Setting the lattice parameter c of TaAl2 (P6_222) by adjusting the pressure

Using MACE-MPA-0 as run in MACE, calculations are performed for TaAl2 (P6_222) at several values of the pressure until its lattice parameter c lies within 0.008 Å of 6.821 Å. For this question, the available settings are 0, 4, 8, 12 and 16 GPa. Runs at any setting in between cannot be made.

The search begins at 0 GPa, where the result is 6.986 Å. Pressure usually shortens the lattice parameters, as is known from physics. With the current value too high, this fixes the side on which the next setting lies, and 4 GPa was therefore run. Its result was 6.939 Å. This moved towards the target without reaching it. Continuing in the same direction, a run at 12 GPa gives 6.855 Å. A straight line through the last two results reaches the target at about 15.2 GPa. The nearest available setting is 16 GPa, which gives 6.818 Å. This is within the tolerance, and the search ends here after four runs.